### A crystal with a wanted surface energy among films with (11-20) faces

Problem: which of 12 films with (11-20) faces has a surface energy of 0.31 J/m², within 0.06 J/m²? The surface energy is calculated for one candidate at a time with SevenNet-l3i5 in SevenNet.

The mean nearest-neighbour distance of each candidate is known from earlier calculations and is listed in the table below.

| candidate | crystal structure | film | mean nearest-neighbour distance (Å) |
|---|---|---|---|
| MnAlNi(11-20) | P6_3/mmc | 8.3 Å | 2.429 |
| GaAlN2(11-20) | P3m1 | 6.3 Å | 1.858 |
| HfMoN2(11-20) | P-6m2 | 4.4 Å | 2.085 |
| La2NiSi3(11-20) | P-6m2 | 8.1 Å | 2.565 |
| GaAs(11-20) | wurtzite | 12.2 Å | 2.456 |
| MgCdS2(11-20) | P3m1 | 6.1 Å | 2.439 |
| MgZnO2(11-20) | R3m | 9.7 Å | 1.948 |
| MgCd3Se3S(11-20) | R3m | 4.2 Å | 2.528 |
| YAlO3(11-20) | R-3c | 8.0 Å | 1.947 |
| CrNi3(11-20) | P-6m2 | 7.4 Å | 2.428 |
| LaLuO3(11-20) | P3m1 | 5.6 Å | 2.170 |
| Ga5BiSb4(11-20) | R3m | 6.6 Å | 2.654 |

Since earlier results for films with (11-20) faces show that a larger mean nearest-neighbour distance mostly comes with a lower surface energy, the mean nearest-neighbour distance serves as a guide.

For LaLuO3(11-20), the first candidate, the result is 1.03 J/m². Too high, then. Next is MnAlNi(11-20), whose mean nearest-neighbour distance of 2.429 Å is larger, and it yields 1.84 J/m². Here the rule of thumb fails: MnAlNi(11-20) lies further from the target, so more than mean nearest-neighbour distance matters. The search proceeds. To bring the result down, the search picks a crystal with a larger mean nearest-neighbour distance: Ga5BiSb4(11-20) (2.654 Å). It gives 0.34 J/m². With this crystal the search ends after three runs.